For Li3Sb (P6_3/mmc), I searched for the pressure that gives a volume per atom of 18.29 Å³ within 0.10 Å³, using PBE+D3 in SIESTA. There are no runs outside 0, 1.5, 3 and 4.5 GPa, so intermediate settings cannot be checked.

At 0 GPa the result is 19.00 Å³.

The last value is too high, and pressure lowers the volume per atom. The next setting is therefore 1.5 GPa, with a result of 18.22 Å³.

That is within the tolerance of the target, so the search stops here after two runs.

If exactly 18.29 Å³ is wanted, interpolating the runs gives roughly 1.37 GPa.